The runs below seek the biaxial strain in the (0001) plane at which HfSnSe2S2 (P-3m1) has a volume per atom of 23.80 Å³, within 0.03 Å³. All of them were carried out with r2SCAN+D3(BJ) in VASP 6.6.1. Calculations in this data set can be run only at -1.5, -1, -0.5 and 0 %, and no intermediate settings are available.

Starting at −1.5 %, the value obtained is 23.44 Å³. The result up to here was too low. Given that stretching a crystal usually gives it more volume, the appropriate next setting was −1 %, and it gave 23.61 Å³. A straight line through the last two runs reaches the target at about −0.44 %. The nearest available setting is −0.5 %, and the run there gives 23.78 Å³. With this the search was complete, since the result is within the tolerance.